**Crystals of the NiAs type with a chosen maximum zone-centre phonon frequency without LO shift**

This entry searches 11 crystals of the NiAs type for one with a maximum zone-centre phonon frequency without LO shift of 184 cm⁻¹, within 10 cm⁻¹. Each candidate is calculated in turn with PET-OMat-S in UPET.

The table below gives the known mean atomic mass for each candidate.

```
candidate,mean atomic mass (u)
PbTe,167.4
MoN,55.0
PtAs,135.0
PdTe,117.0
CoPt,127.0
CuSn,91.1
PdBi,157.7
MgS,28.2
NiAs,66.8
CrSb,86.9
TiS,40.0
```

The choice here is guided by earlier results for crystals of the NiAs type, where a higher mean atomic mass has mostly come with a lower maximum zone-centre phonon frequency without LO shift.

The first crystal calculated is CrSb. Its maximum zone-centre phonon frequency without LO shift is 248 cm⁻¹. That is too high, so the next candidate has a higher mean atomic mass: PdTe, with 117.0 u. It gives 168 cm⁻¹. The value falls short, so the search turns to CuSn, whose mean atomic mass is lower at 91.1 u. Its result is 208 cm⁻¹. After three runs, the search ends without a match. The results so far and the rule that guided the search point to a mean atomic mass between 91.1 u and 117.0 u, but none of the untried candidates falls in that range. The closest result was that of PdTe, at 168 cm⁻¹.